**Selection among single layers by electron affinity**

Which of 9 single layers has an electron affinity of 4.24 eV, within 0.04 eV? The electron affinity is calculated with HSE06@PBE in GPAW, one candidate at a time. Before these calculations, the structures had been relaxed with a different method, PBE.

The band gap of each candidate is known from earlier calculations and is listed below.

```
candidate   band gap (eV)
YGeSbSe4            1.676
Mg2GeSe6S           2.215
CdSn2PbCl8          3.640
As2S3               1.700
MgZnCd2Cl8          5.443
MoO3                3.515
Y2S3                3.600
WMo2S6              2.265
InGeBiSe4           1.103
```

For single layers, earlier results suggest that a larger band gap usually comes with a smaller electron affinity, so the choice follows that trend. We start with CdSn2PbCl8, which gives 3.84 eV. The value is too low. Moving to a smaller band gap, we calculate MoO3, whose band gap is 3.515 eV, and obtain 6.10 eV. The last value is too high. Choosing a larger band gap leads to Y2S3, with a band gap of 3.600 eV, which gives 4.18 eV. Taken together, the results so far and the rule that guided the search place the wanted crystal at a band gap between 3.515 eV and 3.600 eV. None of the untried candidates falls in that range, so the search ends without a match. The closest result was that of Y2S3, at 4.18 eV.